# A search among crystals of two elements for a given Debye temperature

The search covers 11 crystals of two elements. The goal is a Debye temperature of 545.49 K, within 10.00 K. Each candidate is calculated in turn with r2SCAN+SOC in VASP. For each candidate, the mean nearest-neighbour distance is already known from earlier calculations. The values follow.

```
candidate   structure  mean nearest-neighbour distance (Å)
TlCl        rock salt                                 3.21
TaAs           I4_1md                                 2.61
TaP            I4_1md                                 2.53
AlF3        ReO3 type                                 1.80
YBi         rock salt                                 3.16
ScF3        ReO3 type                                 2.02
ScIn3      Cu3Au type                                 3.18
InSb         wurtzite                                 2.84
Ge3As4          P-43m                                 2.47
Si3As4          P-43m                                 2.40
InN         rock salt                                 2.33
```

Earlier results for crystals of two elements show that a larger mean nearest-neighbour distance mostly goes with a lower Debye temperature. This guides the choice among the candidates.

1. TlCl goes first and gives 110.55 K.
2. The result is below the target, so a crystal with a smaller mean nearest-neighbour distance comes next. This is InN, with 2.33 Å. Its result is 514.58 K.
3. This is below the target. A candidate with a smaller mean nearest-neighbour distance is needed, and ScF3 (2.02 Å) is chosen. It gives 538.88 K.

This crystal meets the target of 545.49 K. The search stops here.